## Formation energy of crystals that contain niobium: search for a set value

We seek, among 10 crystals that contain niobium, one whose formation energy is -0.3026 eV/atom within 0.0300 eV/atom, calculating the formation energy of one candidate at a time with PET-OMat-S in UPET.

For each candidate, the mean nearest-neighbour distance is already available from earlier calculations:

```
candidate	mean nearest-neighbour distance (Å)
NbV5CoRh (Pmm2)	2.4333
Nb3CN2 (C2/m)	2.2004
NbAl12 (Im-3)	2.7699
NbInBi (Cc)	2.9161
Nb2PtIrW4 (Pm)	2.6012
Ta2NbN3 (P3m1)	1.9969
Nb3Co12W (P4/mmm)	2.5405
NbCrP8 (C2)	2.2491
Nb3Al7Ni2 (Fmmm)	2.6745
Nb2MoN3 (I4/mmm)	2.1362
```

Trend for crystals that contain niobium from earlier results: larger mean nearest-neighbour distance, mostly higher formation energy. The candidates are chosen accordingly.

1. First, Nb3Co12W. Result: -0.1315 eV/atom.
2. Too high, so a crystal with a smaller mean nearest-neighbour distance is next: NbV5CoRh, with mean nearest-neighbour distance 2.4333 Å. It gives -0.1852 eV/atom.
3. Estimate (straight line, last two results): mean nearest-neighbour distance of 2.1989 Å. Remaining candidate closest to it: Nb3CN2, 2.2004 Å. Result: -0.8293 eV/atom.
4. Since the last result is too low, the next candidate has a larger mean nearest-neighbour distance: NbCrP8, at 2.2491 Å, giving -0.2948 eV/atom.

The result matches the target -0.3026 eV/atom, so this is the crystal looked for. The search stops after four runs.